I want to find the pressure at which InCuSe2 (I-42d) has a change in volume per atom of -2.33 %, to within 0.30 %. The runs use PBEsol in VASP. The calculations can be set up at 1, 2, 3 and 4 GPa, and at no other settings.

The run at 2 GPa comes out at -2.91 %.

That is too low. With one run it is not yet clear which way to go, so a second run is made at 4 GPa. It gives -5.40 %.

That moved away from the target. Going the other way, to 1 GPa, gives -1.49 %.

The target of -2.33 % sits between the results for 1 GPa and 2 GPa, two neighbouring settings, and neither result is close enough. So the search stops here without a match. The closest run is 2 GPa, which gives -2.91 %. A straight line between the two results would cross the target at about 1.6 GPa.